The target is a density of 7.475 g/cm³ for Ti2NbGe6 (C222), within 0.020 g/cm³. The corresponding biaxial strain in the (010) plane is located by a sequence of TPSS calculations in VASP. Runs can be performed at -3, -2, -1 and 0 % and at no other settings.

The search begins at 0 %, where the value is 7.227 g/cm³. The current value is too low. It is known that stretching a crystal usually lowers its density. The search therefore moves to -2 %, which yields 7.461 g/cm³. The result is within the tolerance, so the search is complete after two runs.